**Choice of share of Pb replaced by Sn for a target Young's modulus in PbTe (rock salt)**

We look for the share of Pb replaced by Sn at which PbTe (rock salt) has a Young's modulus of 74.6 GPa, within 0.5 GPa. The runs use PBEsol in VASP. Admissible settings: 0, 25, 50, 75 and 100 %. No intermediate values can be computed.

At 50 %, the first run yields 72.2 GPa.

The value lies below the target. With only one run, the direction is unknown, so 75 % is tried next. It yields 74.4 GPa.

The deviation from the target 74.6 GPa is within the tolerance. The search ends here.